The task was to find the share of As replaced by Sb that brought the density of AlGaIn2As4 (R3m) to 5.276 g/cm³, within 0.010 g/cm³. Calculations were done with PET-OMAD-S in UPET. The search was limited to the settings for which runs were possible, namely 0, 37.5, 62.5, 75 and 100 %.

At 0 %, the first result was 5.094 g/cm³. Because the first run, at an extreme setting, already gave a value that was too low, the search could only move in one direction. 37.5 % came next and gave 5.205 g/cm³.

Following a straight line through the previous two runs to about 61 %, we ran at the nearest setting, 62.5 %, and obtained 5.276 g/cm³. The value was within the tolerance, which ended the search.